Here the candidates are 15 crystals of space group Imm2 that contain carbon, and the target is a formation energy of −0.8312 eV/atom within 0.0500 eV/atom. We compute it with PBE in GPAW for one crystal at a time. Previous calculations have already given the mean nearest-neighbour distance of all candidates, summarised below.

```
candidate    mean nearest-neighbour distance (Å)
Li3GeC2                                   1.8952
Li3SiC2                                   1.8722
Si3GeC2                                   1.9997
Si4Ge2SnC3                                2.0579
Si6GeSn2C7                                1.9901
ZrHf2CN2                                  2.2807
NaLiC2                                    1.8257
HfTaNb2MoC5                               2.2224
TiTaNbC3                                  2.2018
Li3SnC2                                   1.9387
TaNbWC3                                   2.2097
Ta4Nb4PC7                                 2.2714
TaSi4C5                                   1.9153
Si4GeC5                                   1.9042
SiC                                       1.7822
```

Earlier results for crystals of space group Imm2 that contain carbon show that those with a larger mean nearest-neighbour distance mostly have a lower formation energy. We use this to decide which candidate to try next.

For Li3SiC2, the first crystal we calculate, the formation energy is 0.2875 eV/atom. The value exceeds the target, so Ta4Nb4PC7, with a larger mean nearest-neighbour distance of 2.2714 Å, comes next and gives −0.2515 eV/atom. That is too high, so the next candidate has a larger mean nearest-neighbour distance: ZrHf2CN2, with 2.2807 Å. It gives −1.5203 eV/atom. After three runs, we can close the search without a hit. The results and the guiding rule place the wanted mean nearest-neighbour distance between 2.2714 Å and 2.2807 Å, and no remaining candidate lies there. The nearest value we found belongs to Ta4Nb4PC7, with −0.2515 eV/atom.